## Finding the right minimum direct gap among crystals that contain aluminium

This section looks for a crystal among 8 crystals that contain aluminium whose minimum direct gap is 0.41 eV, give or take 0.05 eV. Candidates are calculated one by one with r2SCAN in VASP 6.6.1. The structures used here come from a prior relaxation with PBE.

Below we list the mean atomic mass, which is already available for all candidates.

| candidate | structure | mean atomic mass (u) |
|---|---|---|
| Al3Ga4InN8 | Cm | 36.67 |
| AlGa3Sb4 | P-43m | 90.40 |
| Sc3AlN4 | P-6m2 | 27.23 |
| Al3Ga2As3P2 | R3m | 50.71 |
| MgAl2C2 | P-3m1 | 20.46 |
| Sc2AlGa3N6 | Cm | 34.18 |
| Hf2VAlO8 | I-4 | 46.91 |
| Al4SbAs2P | Pmm2 | 51.31 |

Looking at earlier results for crystals that contain aluminium, a higher mean atomic mass usually comes with a smaller minimum direct gap. The search makes use of this. The search opens with Sc3AlN4, and its minimum direct gap is 2.12 eV. The last result is too high, which points to a crystal with a higher mean atomic mass. For Al4SbAs2P, with 51.31 u, we get 1.13 eV. Since the result is above the target, the next candidate should have a higher mean atomic mass. We pick AlGa3Sb4 (90.40 u), which gives 0.44 eV. So this crystal is the one sought, found in three runs.